For Ta2WC3 (C2/m), we search for the biaxial strain in the (001) plane that gives a density of 14.96 g/cm³ within 0.02 g/cm³, calculating each setting with PET-OMAD-S in UPET. Keep in mind that calculations are available only at -1, -0.5, 0, +0.5 and +1 %, so the answer has to be one of these settings.

A first run at 0 % gives 15.03 g/cm³.

So far the result is too high. Recall that stretching a crystal usually lowers its density. Following that, we try +0.5 % next and obtain 14.96 g/cm³. That is within the tolerance, which ends the search after two runs.